Here we have 10 crystals of three elements, and we look for one with a formation energy of -2.05 eV/atom, within 0.10 eV/atom. The formation energy is calculated for one candidate at a time with WC in SIESTA 5.4.2. Here is the mean nearest-neighbour distance for each candidate, as found in earlier calculations:

| candidate | mean nearest-neighbour distance (Å) |
|---|---|
| ScVO4 (I4_1/amd) | 1.78 |
| Ba4Se3S5 (P1) | 2.58 |
| ZrTiO4 (P-4m2) | 1.99 |
| VW3O8 (Cmmm) | 1.95 |
| MgMn4O8 (R-3m) | 1.93 |
| Mn3Zn4Ag (Cmmm) | 2.61 |
| Pt2SiGe (P2_1/c) | 2.46 |
| YInPt (P-62m) | 2.86 |
| GeSb2Se4 (I-4m2) | 2.81 |
| CaCuO2 (P4/mmm) | 2.06 |

Here is a helpful pattern from earlier results: among crystals of three elements, the mean nearest-neighbour distance and the formation energy mostly rise together. So we let the mean nearest-neighbour distance guide our choice.

1. The first candidate is YInPt, which gives -1.02 eV/atom.
2. That is too high, so next we try a crystal with a smaller mean nearest-neighbour distance: Pt2SiGe, whose mean nearest-neighbour distance is 2.46 Å. It gives -0.58 eV/atom.
3. The value for Pt2SiGe went the wrong way, even though its mean nearest-neighbour distance suggested otherwise. So the mean nearest-neighbour distance is not all that counts, and we continue. Since the result is too high, the next candidate should have a smaller mean nearest-neighbour distance. We take VW3O8 (1.95 Å) and get -2.19 eV/atom.
4. If we draw a straight line through the last two results, the target falls at a mean nearest-neighbour distance of about 1.99 Å. The closest remaining candidate is ZrTiO4 (1.99 Å), which gives -3.32 eV/atom.
5. This time the rule of thumb did not work: the result for ZrTiO4 moved away from the target. Other things besides the mean nearest-neighbour distance matter, and the search goes on. Since the result is too low, the next candidate should have a larger mean nearest-neighbour distance. We take CaCuO2 (2.06 Å) and get -2.00 eV/atom.

The result for CaCuO2 is -2.00 eV/atom, which meets the target. We can stop here, after five runs.